This page tracks a search through 15 crystals that contain zirconium for a density of 5.90 g/cm³ within 0.20 g/cm³, with each candidate calculated separately in the unnamed code at the r2SCAN level.

We already have the mean atomic mass for all candidates, and it is listed here.

```
candidate   structure  mean atomic mass (u)
Zr2Nb4C3         C2/m                  65.6
SrCaZr2O6        Cmmm                  40.6
LuScZr2O7        Imma                  46.8
BaZr2PbO6        Pmm2                  62.3
ZrSnS4           Imma                  56.4
CaZrAg2Pb2      P-62m                 126.9
ZrTaV4           Pmma                  79.3
ZrTi2Mo2N5       C2/m                  44.9
ZrTiMo2Si8         Pm                  46.3
Zr5HfAl2N2       Amm2                  71.7
Zr2HfN3        I4/mmm                  67.2
Zr2HfTaO8        Amm2                  55.8
CaZr2PbO6       I-42m                  52.6
Zr2W2C3           R3m                  83.7
Zr2CuSb3        P-4m2                 101.9
```

To pick candidates, we rely on what earlier results for crystals that contain zirconium show: those with a higher mean atomic mass mostly also have a higher density.

For ZrTiMo2Si8, the first candidate, the calculation yields 5.18 g/cm³.

Because the result is too low, we choose Zr2HfTaO8 next, whose mean atomic mass of 55.8 u is higher. Its value is 8.39 g/cm³.

A straight line through the last two results puts the target at a mean atomic mass of about 48.4 u. Of the remaining candidates, LuScZr2O7 comes nearest with 46.8 u, and it gives 6.25 g/cm³.

The search is closed without a match. In the course of three runs, the computed results and the search rule together indicated that the crystal we want should have a mean atomic mass between 46.3 u and 46.8 u, yet none of the candidates still left to try has a mean atomic mass in that span. The closest we came was with LuScZr2O7, at 6.25 g/cm³.